### A target ionisation energy among films that contain cobalt

Among 13 films that contain cobalt, we look for one whose ionisation energy is 3.25 eV, allowing 0.08 eV. Each candidate's ionisation energy is calculated in turn using PBEsol in VASP 6.6.1.

For reference, the table lists the mean nearest-neighbour distance of each candidate, taken from earlier calculations.

| candidate | crystal structure | film | mean nearest-neighbour distance (Å) |
|---|---|---|---|
| Cs2ScCoBr6(10-10) | P-3m1 | 6.6 Å | 2.7902 |
| Y2CoAgSb2(11-20) | R3m | 4.6 Å | 2.5886 |
| Ta2CoO6(001) | P4_2/mnm | 4.5 Å | 1.8476 |
| CoAs2(010) | P2_1/c | 5.8 Å | 2.2657 |
| Co2SbAsSe2(001) | P2_1 | 17.4 Å | 2.3496 |
| Hf2CoAuSn2(11-20) | R3m | 4.4 Å | 2.4986 |
| NaCo2AgO4(010) | C2/m | 5.7 Å | 1.9703 |
| CoIrSi2(100) | P2_1 | 4.6 Å | 2.3259 |
| CdCoF4(010) | Cmmm | 6.9 Å | 2.0666 |
| YCoO3(11-20) | R-3c | 8.0 Å | 1.9369 |
| LiCoPO4(100) | I-4 | 9.5 Å | 1.6460 |
| CoAgO2(11-20) | R-3m | 5.7 Å | 1.8915 |
| CoSbS(001) | P2_13 | 8.6 Å | 2.2647 |

Since earlier results for films that contain cobalt show that a larger mean nearest-neighbour distance mostly comes with a lower ionisation energy, we choose the next candidate with this in mind. We start with CdCoF4(010) and obtain an ionisation energy of 5.51 eV. The result is too high, so we pick Y2CoAgSb2(11-20), which has a larger mean nearest-neighbour distance of 2.5886 Å. Its calculation gives 3.54 eV. On a straight line through the last two points, the target corresponds to a mean nearest-neighbour distance of about 2.6654 Å. We therefore take Cs2ScCoBr6(10-10), whose mean nearest-neighbour distance of 2.7902 Å is the closest left, and obtain 3.27 eV. For Cs2ScCoBr6(10-10) we obtain 3.27 eV, close enough to 3.25 eV, so the search is complete after three runs.